Question: which of the 15 crystals of three elements has a minimum direct gap of 2.360 eV, within 0.100 eV? I calculate the minimum direct gap with PBEsol in the unnamed code, one candidate at a time. Earlier calculations give the following mean nearest-neighbour distance for the candidates:

| candidate | structure | mean nearest-neighbour distance (Å) |
|---|---|---|
| MgBe2As2 | P-3m1 | 2.38 |
| Ga3P2N | Cmc2_1 | 2.10 |
| Na4SnO4 | P-1 | 2.13 |
| B6AsN5 | Cm | 1.60 |
| ThSeO | P4/nmm | 2.62 |
| ZnBe3Se4 | P-43m | 2.26 |
| Al2AsP | P-4m2 | 2.40 |
| Si3CO8 | C2 | 1.52 |
| Cd2SnO4 | Pbam | 2.13 |
| Mg5Zn3Se8 | R3m | 2.68 |
| MgWN2 | P6_3/mmc | 2.12 |
| Na3PO4 | Pnma | 1.81 |
| TeSO6 | R-3 | 1.70 |
| LiHS | Ama2 | 1.73 |
| LiTaO3 | R-3c | 1.97 |

In earlier results for crystals of three elements, mean nearest-neighbour distances and minimum direct gaps mostly move in opposite directions, a larger mean nearest-neighbour distance with a smaller minimum direct gap. That guides which candidate I try.

The first crystal I calculate is LiHS, with a minimum direct gap of 3.231 eV.

Too high. I switch to a larger mean nearest-neighbour distance, choosing LiTaO3 at 1.97 Å: 3.328 eV.

For LiTaO3 the value went the wrong way despite its mean nearest-neighbour distance, so the rule of thumb does not hold every time. The search continues. Since the value is too high, I pick ZnBe3Se4, whose mean nearest-neighbour distance is larger at 2.26 Å. Result: 2.559 eV.

Linear estimate: a mean nearest-neighbour distance of about 2.34 Å. Among the remaining crystals MgBe2As2 comes closest at 2.38 Å. It gives 2.422 eV.

The search ends with MgBe2As2 at 2.422 eV, in four runs.